With PBEsol in the unnamed plane-wave code, 10 crystals that contain selenium are calculated one at a time until a minimum direct gap within 0.1 eV of 1.1 eV is found.

The candidates with their known mean atomic mass are as follows.

| candidate | mean atomic mass (u) |
|---|---|
| Se2C (C222_1) | 56.7 |
| In2Se3 (I4_1md) | 93.3 |
| Mg2Cd3Se5 (I-4m2) | 78.1 |
| LiGaSeS (I2_12_12_1) | 46.9 |
| MgSe (wurtzite) | 51.6 |
| Li3BiSe3 (R3c) | 66.7 |
| Zn3Se2S (P3m1) | 64.4 |
| HfZnCu2Se4 (I-4) | 85.9 |
| CdHgSnSe3 (P3m1) | 111.4 |
| ZnCd2Se3 (Cc) | 87.9 |

The choice is guided by earlier results for crystals that contain selenium: in most of them, a higher mean atomic mass is accompanied by a smaller minimum direct gap.

The calculation of ZnCd2Se3, as first candidate, yields 0.7 eV. Below target. Next: Mg2Cd3Se5, lower mean atomic mass (78.1 u). Result: 1.2 eV. This crystal meets the target of 1.1 eV, which concludes the search after two runs.